**How the band gap of SiGe5N8 (Pm) responds to biaxial strain in the (001) plane**

At which biaxial strain in the (001) plane does SiGe5N8 (Pm) have a band gap of 3.17 eV, to within 0.01 eV? We address this with r2SCAN calculations in the unnamed plane-wave code. All calculations start from structures that PBEsol had already relaxed. Runs were possible only at the settings -3.6, -2.4, -1.2 and 0 %.

The starting point is 0 %. It gives 3.01 eV. Since the first setting lies at one end of the range, a result that is too low leaves only one side open. The search moves to −1.2 %. This run gives 3.11 eV. Fitting a straight line to the last two runs points to about −1.9 %. We take −2.4 % as the nearest option. The result is 3.17 eV. The result falls within the tolerance. In total, the search took three runs.